Among 10 zirconium-doped crystals that contain nitrogen, one with a change in volume per atom of 0.21 %, within 0.02 %, is sought. Calculations with PBEsol in Quantum ESPRESSO are run one candidate at a time. We start from known values of the distance to the site's neighbours. Earlier calculations give them for all candidates, as listed below.

| candidate | crystal structure | defect | mean distance to neighbours (Å) |
|---|---|---|---|
| YSc2N3 | Immm | Zr-doped, cell of 30 atoms | 2.25 |
| Sc2GaN3 | P-3m1 | Zr-doped, cell of 24 atoms | 2.21 |
| HfNb2CN2 | P-3m1 | Zr-doped, cell of 24 atoms | 2.25 |
| HfMoN2 | P-6m2 | Zr-doped, cell of 36 atoms | 2.32 |
| InN | wurtzite | Zr-doped, cell of 36 atoms | 2.08 |
| HfNbN2 | P-6m2 | Zr-doped, cell of 36 atoms | 2.26 |
| HfTi3N4 | R-3m | Zr-doped, cell of 32 atoms | 2.23 |
| Sc3InN4 | I4/mmm | Zr-doped, cell of 32 atoms | 2.22 |
| Sc2InN3 | I4/mmm | Zr-doped, cell of 30 atoms | 2.24 |
| HfCr3N4 | Pm-3m | Zr-doped, cell of 32 atoms | 2.22 |

Among zirconium-doped crystals that contain nitrogen, a larger distance to the site's neighbours mostly goes with a smaller change in volume per atom. This follows from earlier results and guides the search.

1. The search begins with Zr-doped HfCr3N4. Its change in volume per atom is 1.76 %.
2. Too high. A crystal with a larger distance to the site's neighbours is next. Zr-doped HfMoN2 has 2.32 Å and gives 0.17 %.
3. This is too low, so the next candidate has a smaller distance to the site's neighbours: Zr-doped HfNbN2, with 2.26 Å. It gives 0.15 %.
4. Zr-doped HfNbN2 does not follow the rule of thumb. Its result lies further from the target, which shows that the distance to the site's neighbours is not all that counts. The search continues. Since the value is too low, we move to a smaller distance to the site's neighbours. The candidate is Zr-doped YSc2N3 (2.25 Å), which gives −1.69 %.
5. For Zr-doped YSc2N3, the value moved away from the target. The rule of thumb fails here, and the distance to the site's neighbours alone does not decide the result. The search continues. Since the value is too low, we move to a smaller distance to the site's neighbours. The candidate is Zr-doped HfTi3N4 (2.23 Å), which gives 0.22 %.

The result is close enough to the target of 0.21 %. This crystal is the answer, found after five runs.